At what strain along [010] under uniaxial stress does the volume per atom of AlIn3P4 (Amm2) come to 25.03 Å³, within 0.02 Å³? To find out, calculations were run with PBE in VASP 6.6.1. Calculations are available only at the settings -2, -1, 0, +1 and +2 %.

A first calculation at 0 % gives a value of 24.92 Å³. The value so far is too low. Since stretching a crystal usually gives it more volume, the next run used +2 %, which gave 25.14 Å³. A linear estimate from the last two results places the target near +1.0 %. The closest setting that can be used is +1 %, and it yields 25.03 Å³. This meets the target of 25.03 Å³ within the tolerance, and the search concludes after three runs.